**Searching crystals that contain tantalum for a target shear modulus**

Here the question is which of 12 crystals that contain tantalum gives a shear modulus of 126 GPa. A deviation of 6 GPa is allowed. The shear modulus is calculated candidate by candidate, using PBEsol in the unnamed code.

The formation energy of every candidate is known from earlier calculations. Here they are.

```
candidate            formation energy (eV/atom)
Ta4NbP5 (P-6m2)                           −1.04
TaMo2 (I4/mmm)                            −0.17
TaNbAg2 (P4/mmm)                           0.28
Ta2VWC2 (P3m1)                            −0.49
ZrTaNbRu3 (P4mm)                          −0.36
TiTaN2 (P-3m1)                            −1.37
ZrTaN2 (Pmma)                             −1.53
TaV3C4 (Pm-3m)                            −0.52
Ta2Al3C4 (P6_3/mmc)                       −0.30
TiTaWC3 (I4mm)                            −0.56
TiTa2VC4 (P4/mmm)                         −0.71
ZrTa3C4 (Pm-3m)                           −0.75
```

For crystals that contain tantalum, earlier results link two properties. When the formation energy is higher, the shear modulus is mostly lower. The search follows this trend.

The first candidate is TaNbAg2. Its shear modulus comes out at 40 GPa. Too low. The next candidate needs a lower formation energy. That is ZrTaNbRu3, at −0.36 eV/atom. Its result is 71 GPa. A linear estimate from the last two results gives a formation energy of about −1.50 eV/atom. ZrTaN2 is nearest among those left. Its formation energy is −1.53 eV/atom, and it gives 170 GPa. The last two results define a straight line. That line meets the target at a formation energy near −1.01 eV/atom. So Ta4NbP5 is next, at −1.04 eV/atom. It yields 130 GPa. This crystal meets the target of 126 GPa. The search is complete.